### Finding the biaxial strain in the (0001) plane at which Ta4CN (P31m) reaches a given strain normal to the plane

The strain normal to the plane of Ta4CN (P31m) depends on the biaxial strain in the (0001) plane. We seek the setting that gives 0.671 %, within 0.100 %, using calculations with SevenNet-0 in SevenNet. Only the settings -1, -0.5, +0.5 and +1 % may be used for runs. Intermediate values are not accessible.

The first run, at +1 %, gives −1.188 %.

We know from physics that a crystal that is stretched in a plane usually gets thinner across it. With the present value too low, the appropriate next setting is −0.5 %, and the calculation there gives 0.623 %.

This lies within the tolerance of the target, and the search ends here after two runs.